**Locating the pressure at which K2LuAgCl6 (Fm-3m) attains a given band gap**

Calculations with PBE+D3 in CP2K are used to locate the pressure at which the band gap of K2LuAgCl6 (Fm-3m) reaches 3.47 eV to within 0.01 eV. Runs are limited to 0, 1, 2 and 4 GPa, and no intermediate settings are available.

We begin at 0 GPa, which gives 3.43 eV. At the extreme setting used first, the value was too low. Settings on one side are therefore the only ones left, and 2 GPa was tried next. It gave 3.50 eV. Drawing a straight line through the two most recent points gives about 1.1 GPa for the target. The closest setting we can use is 1 GPa, and it yields 3.47 eV. With this, the target of 3.47 eV is met within the tolerance, and the search stops here.